The aim is to find which of 15 crystals of four elements has an effective electron mass of 0.240 mₑ, within 0.060 mₑ. The effective electron mass is calculated for one candidate at a time with LAK in VASP. The calculations use geometries relaxed earlier with PBE. Earlier calculations give the minimum direct gap for every candidate, as shown in the following table.

\begin{tabular}{lrr}
\hline
candidate & structure & minimum direct gap (eV) \\
\hline
Al4In4P7N & Cm & 0.52 \\
Cd2SiSnN4 & Pc & 1.20 \\
Rb2Sr2I3Cl3 & Pmmm & 4.12 \\
Sr2HfTiO6 & C2/m & 3.31 \\
Ba2CaSn3O9 & Amm2 & 2.04 \\
GaInCu2O4 & P2/m & 0.92 \\
BaHfAl2O6 & P4/mmm & 3.01 \\
Sr2ZnMoO6 & Fm-3m & 2.75 \\
Al2BAsN4 & Pm & 2.81 \\
HfAl2PbO6 & P4/mmm & 3.53 \\
Al2InSbAs2 & Cm & 1.43 \\
TiTaAlO6 & P4\_2nm & 2.59 \\
HfSi2SnO8 & I-4m2 & 3.64 \\
HfSi2GeO8 & I-4m2 & 2.12 \\
Lu2TaNbO8 & C2 & 4.33 \\
\hline
\end{tabular}

For crystals of four elements, earlier results link a larger minimum direct gap with a larger effective electron mass in most cases. Candidates are picked on that basis.

The search starts with BaHfAl2O6, which gives 0.605 mₑ. Above target. Next is TiTaAlO6, chosen for its smaller minimum direct gap (2.59 eV), with the result 1.519 mₑ. Contrary to the expected trend, TiTaAlO6 moved the value away from the target. The minimum direct gap is therefore not the only factor, and the search goes on. Since the value is above the target, a crystal with a smaller minimum direct gap is chosen next. This is Al4In4P7N (0.52 eV), which gives 0.212 mₑ. With this result the target of 0.240 mₑ is met, and the search stops after three runs.